The aim was to find which of 10 films with (100) faces that contain oxygen had an ionisation energy of 6.78 eV, within 0.20 eV. The ionisation energy was calculated for one candidate at a time with LDA in SIESTA. The structures used here came from an earlier relaxation with r2SCAN.

The table below lists the band gap of each candidate, taken from earlier calculations.

<table>
<tr><th>candidate</th><th>crystal structure</th><th>film</th><th>band gap (eV)</th></tr>
<tr><td>Ga2O3(100)</td><td>C2/m</td><td>6.0 Å</td><td>2.103</td></tr>
<tr><td>SiO2(100)</td><td>rutile</td><td>4.2 Å</td><td>4.681</td></tr>
<tr><td>Ba2Sr2P2O(100)</td><td>I4/mmm</td><td>4.8 Å</td><td>1.450</td></tr>
<tr><td>TaAlO4(100)</td><td>C2/m</td><td>5.8 Å</td><td>4.132</td></tr>
<tr><td>CaLi2SiO4(100)</td><td>I-42m</td><td>5.0 Å</td><td>3.441</td></tr>
<tr><td>Na3BiO4(100)</td><td>I-42m</td><td>10.5 Å</td><td>0.840</td></tr>
<tr><td>Ca4Bi2O(100)</td><td>I4/mmm</td><td>4.7 Å</td><td>1.060</td></tr>
<tr><td>HfNbO4(100)</td><td>P-42_1m</td><td>9.6 Å</td><td>0.444</td></tr>
<tr><td>Sr2HfSnO6(100)</td><td>I4/m</td><td>5.7 Å</td><td>2.958</td></tr>
<tr><td>NaSbO3(100)</td><td>Pnma</td><td>11.0 Å</td><td>0.814</td></tr>
</table>

Previous results for films with (100) faces that contain oxygen indicated that the ionisation energy mostly rose with the band gap, those with a larger band gap having a higher ionisation energy. The search followed this. For NaSbO3(100), the first candidate, the ionisation energy came out as 6.21 eV. Being too low, the result pointed to a larger band gap. Ca4Bi2O(100) (1.060 eV) was calculated next and gave 3.15 eV. Against the rule of thumb, Ca4Bi2O(100) took the result further from the target. The band gap was clearly not the only factor, and the search continued. Since the value fell short of the target, CaLi2SiO4(100), with its larger band gap of 3.441 eV, was taken next, giving 6.75 eV. The crystal sought had been found, after three runs.